Reaching a wanted band gap in NbVZnCdO7 (P1) by adjusting the biaxial strain in the (001) plane

Using PBE in CP2K 2026.2, we search for the biaxial strain in the (001) plane at which the band gap of NbVZnCdO7 (P1) equals 2.900 eV to within 0.005 eV. In answering this, we are restricted to the settings at which a run can be made, namely -3, -2, -1 and 0 %.

Starting at −1 %, we obtain 2.867 eV.
Since the result is too low and one point does not reveal the direction, we try −2 % next and obtain 2.899 eV.
This meets the target of 2.900 eV within the tolerance, which brings the search to an end.